To find out at which biaxial strain in the (110) plane the strain normal to the plane of Cs2SnI6 (Fm-3m) equals -0.67 % within 0.07 %, a series of PBE runs was made in the unnamed plane-wave code. Runs exist for -1, -0.5, +0.5 and +1 % and for no other settings.

We start at +0.5 %, which gives -0.33 %. The value so far is too high. Since a crystal that is stretched in a plane usually gets thinner across it, the next setting to try is +1 %, which gives -0.65 %. This lands within the tolerance around the target of -0.67 %, so no further runs are needed.